### Which pressure brings the volume per atom of W2MoS9 (Cmmm) to a set value?

The task is to find the pressure at which W2MoS9 (Cmmm) has a volume per atom of 27.44 Å³, within 0.03 Å³. Calculations with r2SCAN in VASP provide the answer. You can run the calculation only at 0, 0.5, 1 and 2 GPa.

A first calculation at 0 GPa gives 27.62 Å³. The current value is too high. From physics we know that pressure lowers the volume per atom, so 0.5 GPa is the sensible next choice. It yields 27.44 Å³. With this result the search is complete.